### Steering the uniaxial stress of PbTe (rock salt) with the strain along [001] under uniaxial stress

The goal is to find the strain along [001] under uniaxial stress at which the uniaxial stress of PbTe (rock salt) comes to -1.5 GPa, give or take 0.3 GPa. The tool for this is PBEsol, run in GPAW 26.7.0. The calculations could be run only at -2.4, -1.2, +1.2 and +2.4 %.

A first run at -2.4 % returns -3.6 GPa. A known effect guides the next step: more stretching needs more tensile stress. The value so far is too low. So the search moves to +1.2 %. That run gives 1.4 GPa. A linear estimate from the last two runs puts the target near -0.9 %. We run at -1.2 %, the nearest setting. The result is -1.6 GPa. The value falls within the tolerance. With three runs, the search is complete.